At what share of As replaced by Sb does the volume per atom of GaIn4As5 (Imm2) reach 27.67 Å³, within 0.50 Å³? This is determined by calculations with LDA in CP2K. The available settings are limited to 0, 40, 60, 80 and 100 %, and no runs can be made at other values.

Starting at 80 %, the result is 31.22 Å³. The result exceeds the target. To find which way to go, a further run is made at 100 %, which gives 32.49 Å³.

A linear estimate through the two latest runs gives about 24 %. The run at the nearest setting, 40 %, yields 28.78 Å³. The last step did not go far enough. Continuing to 0 % gives 26.49 Å³. The settings 0 % and 40 % are adjacent, and the target, 27.67 Å³, falls between their results. Neither lies within the tolerance, so the search ends without a match. The nearest result is that of 40 %, 28.78 Å³. Linear interpolation places the target at about 21 %.